### Searching among crystals that contain oxygen for a target band gap

Which of 12 crystals that contain oxygen has a band gap of 1.7 eV, within 0.2 eV? The band gap is calculated for one candidate at a time, with optB86b-vdW in VASP 6.6.1. The crystal structures had been relaxed with r2SCAN before these calculations.

The following table gives the known mean atomic mass of every candidate.

| candidate | mean atomic mass (u) |
|---|---|
| TaNb2SbO10 (Pm) | 46 |
| Mg2Nb2O7 (C2/m) | 31 |
| HfSi2GeO8 (Pmmm) | 36 |
| SrCaHf2O6 (I-42m) | 58 |
| TaInO4 (P2/c) | 60 |
| Na3PN2O6 (Imm2) | 19 |
| YScAl2O6 (Imm2) | 28 |
| Al2O3 (Cmcm) | 20 |
| KClO3 (R3m) | 25 |
| HfTiPb2O6 (P4/mmm) | 74 |
| BaSrTa2O6 (P4/mmm) | 68 |
| TaNb3O8 (Pmmm) | 49 |

The choice is guided by earlier results for crystals that contain oxygen, which show that those with a higher mean atomic mass mostly have a smaller band gap.

Starting with BaSrTa2O6, the band gap is found to be 0.0 eV.

The result falls short of the target. The next candidate therefore has a lower mean atomic mass: TaNb3O8 (49 u), which gives 0.0 eV.

Too low. We move to a lower mean atomic mass and take YScAl2O6, whose mean atomic mass is 28 u. The result is 3.8 eV.

A linear estimate from the last two results suggests a mean atomic mass of about 40 u. The closest remaining candidate is HfSi2GeO8, at 36 u, which yields 1.8 eV.

The result falls within the tolerance, and the search among the crystals stops here after four runs.